At what strain along [001] under uniaxial stress does the volume per atom of GeSnO4 (Cmmm) reach 11.237 Å³, to within 0.005 Å³? This is answered with a series of PBE calculations in Quantum ESPRESSO. Calculations can be carried out only at 0, +1, +2 and +3 %, so any answer is restricted to these settings.

Starting at 0 % gives a value of 11.140 Å³. At this point the result is too low. It is known that stretching a crystal usually gives it more volume, so the search moves to +1 %, obtaining 11.172 Å³. The last two runs, joined by a straight line, point to about +3.0 %. Running at the nearest available setting, +3 %, gives 11.238 Å³. This meets the target of 11.237 Å³ within the tolerance, which concludes the search.